For AlIn2Se3 (P1), we look for the strain along [010] under uniaxial stress that gives a density of 4.780 g/cm³, to within 0.004 g/cm³. Each run is an HSE06+D3 calculation in VASP. Only the settings 0, +1.2, +2.4 and +3.6 % are open to calculation, and no values in between can be tried.

Our first calculation is made at 0 %. It gives 4.809 g/cm³. So far the value is too high. Physics gives a clear hint here: stretching a crystal usually lowers its density. Following that hint, we move to +1.2 % and obtain 4.781 g/cm³. The search is finished, since this value is close enough to 4.780 g/cm³. It took two runs.